A crystal is sought among 12 crystals of three elements whose volume per atom lies within 0.600 Å³ of 9.324 Å³. The candidates are calculated in turn with PBEsol, run in VASP. Known mean atomic masses of the candidates:

```
candidate  structure  mean atomic mass (u)
CsCuBr3     P6_3/mmc                    87
LuTaO4      I4_1/amd                    70
Cr2MoO9        P-3m1                    29
Ga2InAu2    P6_3/mmc                   130
GaIn2As3          Cm                    87
ZnAgPt6       P4/mmm                   168
TiTa2Mo3      P4/mmm                   116
CrGaF5          Immm                    31
NaLiTe          Pnma                    53
B7Sb4P3          R3m                    47
MgFeO3           R-3                    26
Al4CoOs3       Im-3m                    92
```

Earlier results for crystals of three elements show that those with a higher mean atomic mass mostly have a larger volume per atom. This guides the choice of candidates.

We start with CsCuBr3, which gives 28.738 Å³. Since the value exceeds the target, we turn to a crystal with a lower mean atomic mass, MgFeO3 (26 u). Its result is 9.403 Å³. With a result this close to 9.324 Å³, this crystal is the one looked for, and the search is complete.